The aim here is a minimum direct gap of 0.583 eV for Ga3As2P (Cc), accurate to 0.020 eV, and the setting to vary is the biaxial strain in the (010) plane. All runs use LDA in GPAW 26.7.0. The calculations are limited to a fixed set of settings, namely 0, +0.75, +1.5 and +2.25 %, and no values in between are available.

Starting at 0 %, we find 0.879 eV. With the first run at one end of the range and its value too high, there is only one direction left to search. +0.75 % comes next and yields 0.745 eV. Treating the last two runs as lying on a straight line, the target falls at about +1.66 %. At +1.5 %, the nearest available setting, we find 0.594 eV. That lies within the tolerance of the target, so the search ends here.

The table below lists every run described above, in the order in which they were made.

```
strain (%)  minimum direct gap (eV)
0                             0.879
0.75                          0.745
1.5                           0.594
```